### Searching crystals of two elements for a wanted longitudinal speed of sound

We have 11 crystals of two elements. We want one with a longitudinal speed of sound of 5.29 km/s, give or take 0.10 km/s. Each candidate is calculated separately with PET-MAD-S 1.6 in UPET 0.3.1.

One thing is known in advance: the mean atomic mass. This table gives it for each candidate.

```json
[
  {"candidate": "Nb3Cu (Cmmm)", "mean atomic mass (u)": 85.6},
  {"candidate": "InBi (zinc blende)", "mean atomic mass (u)": 161.9},
  {"candidate": "SiC (P3m1)", "mean atomic mass (u)": 20.0},
  {"candidate": "NbRh3 (Cu3Au type)", "mean atomic mass (u)": 100.4},
  {"candidate": "Zn2C (Pnnm)", "mean atomic mass (u)": 47.6},
  {"candidate": "Al5Pt (I4/mcm)", "mean atomic mass (u)": 55.0},
  {"candidate": "ZnTe (wurtzite)", "mean atomic mass (u)": 96.5},
  {"candidate": "AgSn3 (Cu3Au type)", "mean atomic mass (u)": 116.0},
  {"candidate": "TlCl (CsCl type)", "mean atomic mass (u)": 119.9},
  {"candidate": "CdTe (P3_121)", "mean atomic mass (u)": 120.0},
  {"candidate": "ZnS (zinc blende)", "mean atomic mass (u)": 48.7}
]
```

Here is a rule of thumb for crystals of two elements. When the mean atomic mass is higher, the longitudinal speed of sound is mostly lower. Earlier results support this, and we use it to choose.

The first candidate is ZnTe. Its longitudinal speed of sound comes out at 3.75 km/s. Too low. We move to Al5Pt, whose mean atomic mass is lower at 55.0 u. That gives 5.99 km/s. Above target. We go to Nb3Cu, with its higher mean atomic mass of 85.6 u, and get 4.88 km/s. Start with the rule that guided the search. Combined with our results, it says the mean atomic mass should lie between 55.0 u and 85.6 u. Then compare that with the candidates still untried. There is no overlap. The nearest we came was 4.88 km/s, for Nb3Cu. So we stop here without finding the crystal we wanted.